Among 10 crystals that contain selenium, I looked for one with a band gap of 1.9 eV to within 0.1 eV. The calculations were done with B3LYP in PySCF, one candidate at a time. I should mention that the geometries were relaxed with PBE before these calculations were done.

For every candidate the mean atomic mass is already available, as shown in the following table.

| candidate | structure | mean atomic mass (u) |
|---|---|---|
| Cd4SeS3 | P3m1 | 78.10 |
| CdSe | zinc blende | 95.69 |
| Hg3SeS2 | P3m1 | 124.14 |
| CdSe | wurtzite | 95.69 |
| YTlSeO | Pmm2 | 97.06 |
| In2CdSe4 | I-42m | 93.99 |
| Pb3SeS2 | P-3m1 | 127.45 |
| Hg2TeSe | P-4m2 | 151.94 |
| Zn3SeS2 | P3m1 | 56.54 |
| Ge3Se2S | P-3m1 | 67.98 |

What helps here is that, for crystals that contain selenium, earlier results show a higher mean atomic mass mostly going with a smaller band gap. I picked candidates on that basis. I started with YTlSeO, which gave 1.5 eV. Too low, so the search moved to a lower mean atomic mass. The next candidate, Cd4SeS3 with 78.10 u, gave 1.9 eV. That matches the target of 1.9 eV within the tolerance, so this is the crystal I was looking for. It took two runs to find it.